# Finding the biaxial strain in the (001) plane that gives Si3Ge2 (C2/m) a chosen in-plane stress

The aim is to find the biaxial strain in the (001) plane for which Si3Ge2 (C2/m) has an in-plane stress of 3.27 GPa, with a tolerance of 0.30 GPa. Each run is a calculation with PBEsol in GPAW. Calculations are available only at the following settings: -2, -1, +1 and +2 %.

The search begins with a run at +1 %. The result is 1.67 GPa. We know that more stretching needs more tensile stress. With the value too low, the next run uses +2 % and gives 3.23 GPa. That is close enough to the target of 3.27 GPa, and the search ends after two runs.